We want to find the share of Hf replaced by Ti at which the density of states near the Fermi level of HfN (rock salt) reaches 0.369 states/eV per atom, within 0.006 states/eV per atom. We answer this with calculations using PBEsol in VASP. Only the following settings are possible for the runs: 0, 33.3, 66.7 and 100 %.

At 66.7 %, the first run gives 0.399 states/eV per atom. The result is too high. One run is not enough to show the direction. So we also run at 100 %, which gives 0.407 states/eV per atom. The last change made the result worse. So we go to the other side, to 33.3 %. This gives 0.367 states/eV per atom. This result is within the tolerance. The search took three runs in total. An interpolation between the runs puts the exact value of 0.369 states/eV per atom at about 35.4 %.